The question is simple to state: what shear strain between [1-100] and [0001] gives Bi (R-3m) a mean nearest-neighbour distance of 3.033 Å, to within 0.003 Å? Calculations with LDA in VASP provide the answer. For this question, I am limited to 0, +1.5, +3 and +4.5 %.

A run at 0 % comes first, and it yields 3.064 Å.

At the extreme setting I started from, the result was too high. With just one direction left open, +3 % is next, and it gives 3.038 Å.

I am moving the right way but have not arrived yet. The next run, at +4.5 %, gives 3.025 Å.

Neither +3 % nor +4.5 % gives a result within the tolerance, although the target of 3.033 Å lies between them and no setting is available in between. The closest is +3 % with 3.038 Å. Interpolating linearly, I estimate that the target is reached at about +3.6 %.